Calculations with PBE, performed in CP2K, are used to determine the strain along the line at right angles to a shortest lattice vector under uniaxial stress at which WTe2 (single layer) attains a band gap of 1.03 eV, within 0.01 eV. Runs are restricted to the settings -1.6, -0.8, 0, +0.8 and +1.6 %.

At 0 %, the first run yields 1.00 eV. This value is too low, and a single run does not show which way to go. A second run is therefore made at +0.8 %, giving 0.97 eV. Drawing a straight line through the two latest results gives about -0.80 % for the target. The run is made at -0.8 %, the nearest available setting, and yields 1.03 eV. As this is within the tolerance of the target value, no further runs were made. The search required three runs.